**Finding the biaxial strain in the (0001) plane that gives Si3N4 (P31c) a target minimum direct gap**

For Si3N4 (P31c), the minimum direct gap should come to 5.065 eV, within 0.020 eV. Calculations with PBE+D3(BJ) in VASP 6.6.1 determine the biaxial strain in the (0001) plane needed. The geometries come from an earlier relaxation with PBEsol. Calculations are available only at the following settings: -2.4, -1.6, -0.8 and 0 %.

We start at 0 % and obtain 4.751 eV. Starting at an extreme setting gave a value below the target. The remaining candidates therefore all lie on one side, and -1.6 % is tried next. The result is 5.053 eV. With this value inside the tolerance, no further runs are needed.